## Finding the right effective hole mass among crystals that contain antimony

Our candidates are 11 crystals that contain antimony. The goal is an effective hole mass of 3.8 mₑ, within 0.1 mₑ. Each calculation uses PBE+D3(BJ) in the unnamed code and covers one crystal.

We already know the band gap of each candidate from earlier calculations:

| candidate | structure | band gap (eV) |
|---|---|---|
| Sb2AsI2Cl | Pmc2_1 | 0.415 |
| BiSbSe2S | R3m | 0.377 |
| SbI3F8 | P-1 | 1.593 |
| ScSbTe2S | R3m | 0.709 |
| TaSbC2 | R3m | 0.745 |
| Al2SbAs | P3m1 | 0.370 |
| Sb2PI2Cl | Pmc2_1 | 0.475 |
| AgSbCl4 | P3m1 | 1.318 |
| BiSbSeS2 | R3m | 0.304 |
| Sb2Te2S | R3m | 0.451 |
| InBi2SbTe4S2 | Pm | 0.380 |

We can lean on earlier results for crystals that contain antimony. In those, crystals with a larger band gap mostly had a larger effective hole mass. The choice follows this trend.

Our first calculation is for ScSbTe2S. It gives 0.2 mₑ. The result is too low. We move to a larger band gap and take SbI3F8 (1.593 eV). It gives 3.8 mₑ. The search is over after two runs: this crystal is the one we were looking for.